# Searching films with (100) faces for a wanted ionisation energy

The search runs over 8 films with (100) faces. The target ionisation energy is 5.912 eV, within 0.050 eV. One candidate at a time gets a PBE0 calculation in the unnamed plane-wave code. The atoms were not relaxed in these runs. That step had been done before, with r2SCAN. Earlier calculations already give the band gap for each candidate. The table shows them.

```
candidate	crystal structure	film	band gap (eV)
Sr2GaSbO6(100)	I4/m	11.0 Å	3.32
Ga2In3As5(100)	Imm2	4.2 Å	2.84
GaAlN2(100)	P-4m2	7.9 Å	3.81
In3AsP2(100)	Imm2	8.4 Å	2.48
SrBiClO2(100)	Cmcm	11.4 Å	3.58
FeAs2(100)	Pnnm	7.9 Å	0.42
MgCdHg3S5(100)	Imm2	8.3 Å	2.70
ZrSO(100)	P4/nmm	10.7 Å	3.11
```

Here is a rule of thumb for films with (100) faces. When the band gap is larger, the ionisation energy is mostly higher, too. Earlier results support this, and we use it to choose. The first candidate is FeAs2(100). Its ionisation energy comes out at 5.052 eV. Too low. We move to In3AsP2(100), whose band gap is larger at 2.48 eV. That gives 5.877 eV. That is close enough to the target. This crystal is the one, and it took two runs to find.